Among 15 crystals that contain indium, a crystal with a band gap of 2.0 eV (tolerance 0.1 eV) was sought. Each candidate was calculated in turn with vdW-DF2 in SIESTA. All calculations used structures previously relaxed at the PBEsol level. The mean atomic mass was known for each candidate in advance:

```
candidate   structure  mean atomic mass (u)
GaInSbP          Pmm2                    84
AlInSn4P2       P-6m2                    85
ScInN2           P3m1                    47
ScAlIn2O6          R3                    40
ScInN2           R-3m                    47
Ga3InSb2P2       Fmm2                    79
KInO2            R-3m                    46
AlInAs2         P-4m2                    73
AlIn3PN3           Pm                    56
AlInSn4N2       P-6m2                    81
AlGaInN3         P3m1                    42
Zr2InCoNi        Cmmm                    83
TaInO4           P2/c                    60
ScAl2In3N6       C2/m                    44
In2SbP          P-4m2                    96
```

Earlier results for crystals that contain indium showed that those with a higher mean atomic mass mostly had a smaller band gap. This trend was used to choose the next candidate. The search started with ScInN2 (P3m1), which gave 1.2 eV. Too low. The next candidate, ScAlIn2O6, had a lower mean atomic mass (40 u) and gave 3.0 eV. A linear estimate from the last two results placed the target near a mean atomic mass of 44 u. The closest remaining candidate, ScAl2In3N6 at 44 u, returned 2.0 eV. The result met the target of 2.0 eV within the tolerance, so this was the crystal being sought.